I wanted to find the pressure at which C4S3N5 (P-1) has a lattice parameter b of 8.098 Å, give or take 0.020 Å, and used rVV10 in the unnamed plane-wave code to get there. The only settings I can do runs at are 0, 1, 2 and 4 GPa.

My first run was at 0 GPa, which gives 8.404 Å. So far the value is too high. We know that pressure usually shortens the lattice parameters, so the next setting I tried was 2 GPa. It gave 8.207 Å. Fitting a straight line to the last two points puts the target near 3.1 GPa, so I ran the closest available setting, 4 GPa, and got 8.102 Å. That meets the target: at 4 GPa I get 8.102 Å, after three runs in total.

To sum up, here is each run in the sequence I carried them out:

| pressure (GPa) | b (Å) |
|---|---|
| 0 | 8.404 |
| 2 | 8.207 |
| 4 | 8.102 |